The question here is which of 8 crystals that contain silicon has a mean nearest-neighbour distance of 2.1091 Å, within 0.0200 Å. The mean nearest-neighbour distance is calculated one candidate at a time with SevenNet-l3i5 in SevenNet.

For every candidate, the mean atomic mass is already available, as shown below.

| candidate | mean atomic mass (u) |
|---|---|
| Ti3TaSi4 (Pmmm) | 54.61 |
| TaReSi2Pb2 (C2/m) | 139.62 |
| Si8GeC (P1) | 30.93 |
| TiSiN2O (Cc) | 23.99 |
| TiTaSi2Ge2 (C2) | 71.71 |
| Si5Ge6Pb (Cm) | 65.28 |
| CoNi4Si10 (I4/mmm) | 38.30 |
| VSiGe (Fdd2) | 50.55 |

Previous results for crystals that contain silicon indicate that the mean nearest-neighbour distance is mostly larger where the mean atomic mass is higher. This relation guided the search. The first calculation is for Ti3TaSi4 and gives 2.6107 Å. Since the result is above the target, a crystal with a lower mean atomic mass is chosen next. This is TiSiN2O, whose mean atomic mass is 23.99 u, and it gives 1.7195 Å. A straight line through the two latest results points to a mean atomic mass near 37.38 u. The remaining candidate closest to this is CoNi4Si10 (38.30 u). The calculation yields 2.3319 Å. A linear estimate points to a mean atomic mass of about 33.09 u. Among the remaining crystals, Si8GeC is closest (30.93 u). For it, 2.1679 Å is found. Taking the results so far together with the rule that guided the search, the crystal we were looking for should have a mean atomic mass between 23.99 u and 30.93 u. None of the remaining candidates falls in that range, so the search ends here without a match. The closest result was that of Si8GeC, at 2.1679 Å.